## Finding the biaxial strain in the (110) plane that gives BaTe (rock salt) a chosen strain normal to the plane

Runs with PBEsol in VASP 6.6.1 are used to find the biaxial strain in the (110) plane that brings the strain normal to the plane of BaTe (rock salt) to 1.532 %, within 0.200 %. Calculations are available only at -2, -1, +1 and +2 %.

At -1 %, the first run gives 0.770 %.
The value so far is too low. Since a crystal that is stretched in a plane usually gets thinner across it, the next setting is -2 %, which gives 1.559 %.
That lies close enough to the target of 1.532 %, and the search stops here.